The aim was to find the biaxial strain in the (11-20) plane at which the strain normal to the plane of In2O3 (R-3c) reached 0.69 %, within 0.10 %. This was answered with PBEsol calculations in the unnamed code. The set of settings was fixed in advance at -1.5, -0.75, +0.75 and +1.5 %, so runs could be made at these values only.

The first run, at +1.5 %, gave -1.41 %. Because a crystal that is stretched in a plane usually gets thinner across it and the value so far was too low, the setting +0.75 % was tried next. It gave -0.70 %. A linear estimate from the last two runs put the target at about -0.72 %. The run was made at -0.75 %, the nearest available, and gave 0.70 %. The value lay within the tolerance, which ended the search.